There are 10 crystals of three elements to choose from, and the target is a maximum zone-centre phonon frequency without LO shift of 516.2 cm⁻¹, within 20.0 cm⁻¹. Each candidate gets its own PET-MAD-S 1.6 calculation in UPET.

The table below lists the mean nearest-neighbour distance of each candidate, taken from earlier calculations.

\begin{tabular}{lrr}
\hline
candidate & structure & mean nearest-neighbour distance (Å) \\
\hline
AlGa4N5 & R3m & 1.93 \\
Ca2Si3Pb3 & P-4m2 & 3.15 \\
MgZnI4 & I4\_1/amd & 3.21 \\
BaTiS4 & C2/c & 2.33 \\
TiNbAl6 & C2/m & 2.70 \\
LiAg2Sn & Heusler & 2.86 \\
Nb2WMo2 & C2/m & 2.73 \\
Zr3GeO8 & Pmmm & 2.02 \\
Ti3AlSi2 & P6\_3/mmc & 2.54 \\
CsAsI4 & Cmmm & 3.02 \\
\hline
\end{tabular}

For crystals of three elements, earlier calculations suggest that the maximum zone-centre phonon frequency without LO shift is mostly lower when the mean nearest-neighbour distance is larger. The choice of candidates follows that trend. A calculation for Ca2Si3Pb3 opens the search and yields 212.5 cm⁻¹. Since the value is below the target, Ti3AlSi2 follows, its mean nearest-neighbour distance of 2.54 Å being smaller. It returns 454.2 cm⁻¹. By a linear estimate from the last two results, the target lies near a mean nearest-neighbour distance of 2.38 Å. The closest remaining candidate is BaTiS4, at 2.33 Å, which yields 513.0 cm⁻¹. That matches the target of 516.2 cm⁻¹, so this crystal is the one sought.